Which pressure brings the Fermi velocity of Ag (fcc) to 14.01 ×10⁵ m/s, within 0.02 ×10⁵ m/s? Calculations with PBE, carried out in Quantum ESPRESSO, settle this. The available runs are limited to 0, 2.5, 5 and 7.5 GPa.

At 7.5 GPa, the calculation yields 14.20 ×10⁵ m/s. The opening run sat at one end of the range of settings. Its value is too high. This leaves only the settings on one side. The search continues with 2.5 GPa, which yields 14.00 ×10⁵ m/s. The tolerance is satisfied. The search therefore ends.